The question considered here is the biaxial strain in the (001) plane at which InCuSe2 (P-4m2) attains a volume per atom of 23.865 Å³, with a tolerance of 0.020 Å³. Calculations with PBEsol+D3, carried out in SIESTA, are used to answer it. Calculations are available only at -2, -1, 0, +1 and +2 %.

At 0 %, the starting point, the calculation gives 24.002 Å³. Stretching a crystal usually gives it more volume, as is known. As the value so far is too high, the search continues with -1 %, which produces 23.875 Å³. The value is thus close enough to the target of 23.865 Å³, and the search concludes.